### Which of the crystals of space group Pnnm reaches a target shear modulus

We search 13 crystals of space group Pnnm for one with a shear modulus of 168.6 GPa within 7.0 GPa, calculating the shear modulus with PBEsol in the unnamed plane-wave code for one candidate at a time. The following table gives the volume per atom of each candidate as obtained in earlier calculations.

```json
[
  {"candidate": "NbMoN2", "volume per atom (Å³)": 10.19},
  {"candidate": "InSe", "volume per atom (Å³)": 25.51},
  {"candidate": "PtSi2", "volume per atom (Å³)": 15.75},
  {"candidate": "InS", "volume per atom (Å³)": 23.04},
  {"candidate": "Pt2B", "volume per atom (Å³)": 12.87},
  {"candidate": "FeP2", "volume per atom (Å³)": 12.28},
  {"candidate": "OsP2", "volume per atom (Å³)": 14.55},
  {"candidate": "CaF2", "volume per atom (Å³)": 15.68},
  {"candidate": "HfMoN2", "volume per atom (Å³)": 10.73},
  {"candidate": "MgCl2", "volume per atom (Å³)": 21.39},
  {"candidate": "MgNb2S4", "volume per atom (Å³)": 17.64},
  {"candidate": "LiCr3O8", "volume per atom (Å³)": 11.54},
  {"candidate": "RuP2", "volume per atom (Å³)": 14.28}
]
```

We rely on earlier results for crystals of space group Pnnm, in which a larger volume per atom mostly accompanies a lower shear modulus, to select among the candidates.

The search begins with RuP2, which yields 147.6 GPa.

This is too low, so we turn to a crystal with a smaller volume per atom: Pt2B, with 12.87 Å³, gives 61.8 GPa.

Here Pt2B breaks the expected trend, ending further from the target, and volume per atom therefore cannot decide alone. The search continues. Since the result is too low, the next candidate has a smaller volume per atom. For NbMoN2 (10.19 Å³), we obtain 198.6 GPa.

The last two results place the target at a volume per atom of about 10.78 Å³ on a straight line. Nearest among the remaining crystals is HfMoN2 (10.73 Å³), which gave 190.3 GPa.

The value exceeds the target, and we choose FeP2, whose volume per atom is larger at 12.28 Å³. It gives 166.9 GPa.

This crystal is the one sought, and the search ends.